# Selecting among crystals that contain oxygen by minimum direct gap

The task is to find which of 9 crystals that contain oxygen has a minimum direct gap of 0.5 eV, within 0.1 eV. The minimum direct gap is computed with PBEsol in CP2K 2026.2, one candidate at a time. Structural relaxation was done separately, with rev-vdW-DF2, ahead of the calculations reported here.

For each candidate the mean atomic mass is known in advance. The values are as follows.

| candidate | structure | mean atomic mass (u) |
|---|---|---|
| Sn5O6 | P2_1/c | 62.7 |
| CdGeSn2O4 | Cm | 60.8 |
| MgSn3O4 | P4mm | 55.6 |
| Bi2TeO2 | R3m | 115.5 |
| WMo3O12 | Pm | 41.5 |
| ZnGeSn2O4 | Cm | 54.9 |
| As2TeO2 | R3m | 61.9 |
| Sb2TeO2 | R3m | 80.6 |
| CdSn3O4 | P4mm | 66.6 |

Earlier results for crystals that contain oxygen show that those with a higher mean atomic mass mostly have a smaller minimum direct gap. We use this to guide the choice of the next candidate. First up is Sb2TeO2, with a calculated minimum direct gap of 0.8 eV. Too high. We move to a crystal with a higher mean atomic mass, namely Bi2TeO2 (115.5 u), which gives 0.5 eV. That result is within the tolerance, so this crystal is the one sought.